At which strain along [11-20] under uniaxial stress does ZnHgS2 (P3m1) have a volume per atom of 22.537 Å³, within 0.020 Å³? To find out, we run PET-OMat-S+D3(BJ) calculations in UPET at several settings. Here the available settings are -2, -1, 0, +1 and +2 %, and results exist for no others.

A first calculation at -1 % yields 22.446 Å³. The result up to now is too low. It is known that stretching a crystal usually gives it more volume, so the setting should be changed in that sense, and we therefore try 0 %, obtaining 22.524 Å³. The result agrees with 22.537 Å³ to within the tolerance, and no further runs are needed.